**Tuning the minimum optical phonon frequency of AlSb (R-3m) by pressure**

Target: a minimum optical phonon frequency of 62.4 cm⁻¹ ± 1.0 cm⁻¹ for AlSb (R-3m). Parameter varied: pressure. Method: r2SCAN, the unnamed code. Calculations can be carried out at the following settings only: 0, 2, 4 and 8 GPa.

Starting at 0 GPa, the calculation yields 53.1 cm⁻¹.

Since the result at the extreme setting was already too low, the search continues on the one remaining side with 2 GPa, which gives 62.5 cm⁻¹. That lies within the tolerance, and no further runs are needed.